We sought, among 14 crystals of space group Pm-3m, one with a longitudinal speed of sound of 4.11 km/s, within 0.30 km/s. The longitudinal speed of sound was calculated for one candidate at a time, using PBE in VASP 6.6.1. Each candidate's mean atomic mass, known in advance, appears in the table below.

```
candidate  mean atomic mass (u)
ZnNi3C                    50.69
Ca3PF3                    29.74
Ga3InN4                   47.50
Sc3GaN4                   32.58
Ba4TeSe3                 114.23
Ti3AuC                    70.52
Zn4Se3S                   66.31
Sc3AlSi                   37.99
Sc3AlN4                   27.23
YB6                       21.97
Sc3InN4                   38.21
ScAl3N4                   22.74
Ag4Br3Cl                  88.33
CeZr3O8                   45.15
```

Earlier results for crystals of space group Pm-3m show that those with a higher mean atomic mass mostly have a lower longitudinal speed of sound, and this trend guided the choice of candidates.

We began with Sc3InN4, whose longitudinal speed of sound comes out as 8.25 km/s. Next, Ag4Br3Cl was chosen for its higher mean atomic mass of 88.33 u, since the previous value was too high. It yields 2.89 km/s. Following the linear estimate of about 76.92 u for the mean atomic mass, the next candidate was Ti3AuC (70.52 u), which yields 6.31 km/s. With the results in hand and the search rule applied, the wanted crystal is expected to have a mean atomic mass between 70.52 u and 88.33 u. Among the candidates not yet tried, none lies in that range, and the search therefore ends here. The closest value was found for Ag4Br3Cl, namely 2.89 km/s.